The share of O replaced by S required for Li3AlGa2O6 (C2/m) to have a formation energy of −2.0164 eV/atom, within a tolerance of 0.0600 eV/atom, is found through a series of PBEsol calculations in VASP 6.6.1. Calculations are available only at the settings 0, 16.7, 50, 83.3 and 100 %.

A first calculation at 50 % yields −1.5988 eV/atom. The value is above the target, but one result cannot show how the setting should change. A second run at 100 % gives −1.0434 eV/atom.

A straight line through the last two runs reaches the target at about 12 %. The nearest available setting is 16.7 %, which gives −2.0139 eV/atom. The result therefore matches the target of −2.0164 eV/atom within the tolerance, and no further runs are needed.